The bulk modulus of TiN (rock salt) as a function of share of Ti replaced by Sc

This search seeks the share of Ti replaced by Sc for which TiN (rock salt) has a bulk modulus of 276 GPa, with a tolerance of 4 GPa. Each run is a PBEsol calculation performed in VASP 6.6.1. Calculations are available only at the following settings: 0, 25, 50, 75 and 100 %.

The search begins at 0 %, where the result is 300 GPa.

The first run lay at the limit of the available settings, and its value is too high. Of the settings left, 25 % is taken next. The result is 276 GPa.

The target of 276 GPa is thereby met within the tolerance, and the search stops here.